**Tuning the maximum zone-centre phonon frequency without LO shift of Cs2O (R-3m) by biaxial strain in the (0001) plane**

This search looks for the biaxial strain in the (0001) plane that brings the maximum zone-centre phonon frequency without LO shift of Cs2O (R-3m) to 270.39 cm⁻¹. A deviation of up to 1.00 cm⁻¹ is accepted. All runs use PBEsol in the unnamed code. Runs were possible only at the settings -1.2, 0, +1.2 and +2.4 %.

Run one is at 0 %, with a result of 288.68 cm⁻¹. The target is lower than this. A second point at +1.2 % is taken to find the direction. It returns 279.90 cm⁻¹. Fitting a straight line to the last two runs points to about +2.5 %. We take +2.4 % as the nearest option. The result is 270.85 cm⁻¹. The result is within the tolerance. No further runs are needed.